**Target volume per atom in crystals that contain gallium**

The question is which of 11 crystals that contain gallium reaches a volume per atom of 35.58 Å³, with a tolerance of 0.70 Å³. Candidates are calculated individually with PBEsol in GPAW.

The candidates and their known mean atomic mass are as follows.

<table>
<tr><th>candidate</th><th>structure</th><th>mean atomic mass (u)</th></tr>
<tr><td>AlGaTe3</td><td>Imma</td><td>96</td></tr>
<tr><td>GaCuI4</td><td>I-4</td><td>107</td></tr>
<tr><td>Al3Ga5As8</td><td>Cm</td><td>64</td></tr>
<tr><td>GaAg2BSe4</td><td>I-4</td><td>77</td></tr>
<tr><td>GaFe3C</td><td>Pm-3m</td><td>50</td></tr>
<tr><td>ZnAlGa</td><td>R-3m</td><td>54</td></tr>
<tr><td>Ga2S3</td><td>R-3c</td><td>47</td></tr>
<tr><td>GaN</td><td>NiAs type</td><td>42</td></tr>
<tr><td>Li2AlGa2Ge</td><td>P1</td><td>42</td></tr>
<tr><td>GaBAs2</td><td>R3m</td><td>58</td></tr>
<tr><td>VGaS4</td><td>Cmmm</td><td>41</td></tr>
</table>

Among crystals that contain gallium, a higher mean atomic mass has mostly gone with a larger volume per atom in earlier results. The choice of candidates follows this trend. The first calculation, for GaN, yields a volume per atom of 9.80 Å³. To bring the value up, GaCuI4 is calculated next, with a higher mean atomic mass of 107 u. It yields 35.78 Å³. The result matches the target of 35.58 Å³ within the tolerance, so this crystal is the one sought.